# Searching among films that contain mercury for a given band gap

To find a band gap of 1.2 eV, within 0.1 eV, among 11 films that contain mercury, we calculate the band gap of single candidates in turn, with PBEsol in VASP.

Earlier calculations have already provided the mean nearest-neighbour distance for all candidates. They are collected in the following table.

```
candidate,crystal structure,film,mean nearest-neighbour distance (Å)
Na2HgSn(110),F-43m,7.6 Å,3.032
KHgSe(001),C2/m,14.5 Å,2.926
Cd2Hg3Te4Se(100),Imm2,4.6 Å,2.687
Zn2Hg2SeS3(11-20),–,"8 Å, Se at the surface",2.350
Cd2HgSeS2(11-20),P3m1,8.4 Å,2.504
CdHgS2(11-20),P3m1,4.2 Å,2.443
ZnHgS2(11-20),R3m,7.9 Å,2.332
Ca2MgHg(110),–,"10 Å, Mg at the surface",3.180
Mg2HgTe2Se(100),Imm2,4.5 Å,2.651
MgHgTe2(11-20),R3m,6.9 Å,2.759
MgHg4Te5(100),I-4m2,9.2 Å,2.764
```

To choose the next candidate, we use a trend seen in earlier results for films that contain mercury: where the mean nearest-neighbour distance is larger, the band gap is mostly smaller.

First we calculate Zn2Hg2SeS3(11-20) and find 1.4 eV.

The result is above the target. We therefore try Cd2HgSeS2(11-20), with a larger mean nearest-neighbour distance of 2.504 Å, and obtain 1.2 eV.

We have found it: Cd2HgSeS2(11-20), with 1.2 eV, after two runs.